Finding a crystal with a given band gap among crystals that contain indium

Here the question is which of 9 crystals that contain indium reaches a band gap of 1.02 eV, give or take 0.02 eV. The band gap is computed for one candidate at a time, with HSE06+D3(BJ)-ATM in the unnamed code. The structures were not relaxed with the method used for these calculations. They come from an earlier relaxation with PBE+D3(BJ). We already have the mean atomic mass for each crystal, as follows.

\begin{tabular}{lrr}
\hline
candidate & structure & mean atomic mass (u) \\
\hline
GaIn3Se2S2 & Pm & 79.53 \\
InSe & P6\_3/mmc & 96.90 \\
InSe & R3m & 96.90 \\
GaIn3SeS3 & Pm & 73.67 \\
In2SeS & P-3m1 & 85.17 \\
GaIn3Se4 & Pm & 91.26 \\
ZnIn2S4 & P6\_3mc & 60.47 \\
GaIn3S4 & Pm & 67.80 \\
GaIn3Se3S & Pm & 85.39 \\
\hline
\end{tabular}

For crystals that contain indium, earlier results suggest that the band gap is mostly smaller where the mean atomic mass is higher. We use this as a guide.

We start with GaIn3Se2S2, which gives 1.32 eV.

Because the last result is too high, the next choice is InSe (R3m), a crystal with a higher mean atomic mass (96.90 u). It gives 1.01 eV.

The result is within the tolerance, so this is the crystal we were looking for.